## Formation energy of crystals that contain titanium and selection of a candidate

Among 12 crystals that contain titanium, a crystal with a formation energy of -3.15 eV/atom ± 0.10 eV/atom is sought. Candidates are calculated one after another using VASP at the PBEsol level.

The candidates and their previously known mean atomic masses are as follows.

| candidate | structure | mean atomic mass (u) |
|---|---|---|
| BaTiSO2 | Pmm2 | 49.9 |
| Ti2VN3 | I4/mmm | 31.4 |
| TiTaWSi6 | P2 | 64.6 |
| ZrTi3O8 | Pmmm | 30.2 |
| NaTiTa2O6 | Fm-3m | 52.9 |
| ZrTiV2O8 | C222 | 30.7 |
| Sr4MgTi3O10 | I4/mmm | 37.7 |
| Ti6VC2N5 | R3m | 30.9 |
| Ti2Pd | P4/nmm | 67.4 |
| TiGe | rock salt | 60.2 |
| HfTiN | Cmmm | 80.1 |
| HfTiSi4C6 | P3m1 | 34.2 |

For crystals that contain titanium, earlier results indicate that the formation energy is mostly higher where the mean atomic mass is higher. The candidates are chosen on this basis.

The search begins with NaTiTa2O6, giving -2.36 eV/atom. To bring the value down, the search moved to a lower mean atomic mass: Sr4MgTi3O10, with 37.7 u, gave -2.87 eV/atom. As the last result is too high, HfTiSi4C6, with a lower mean atomic mass (34.2 u), was calculated next and gave -0.10 eV/atom. Contrary to expectation, HfTiSi4C6 gave a result further from the target, so the mean atomic mass cannot serve as the sole guide. Further candidates are considered. Since the value was above the target, ZrTi3O8 was tried next, with a lower mean atomic mass of 30.2 u. The result was -3.19 eV/atom. The target of -3.15 eV/atom is thereby met within the tolerance, and this crystal is identified as the one sought.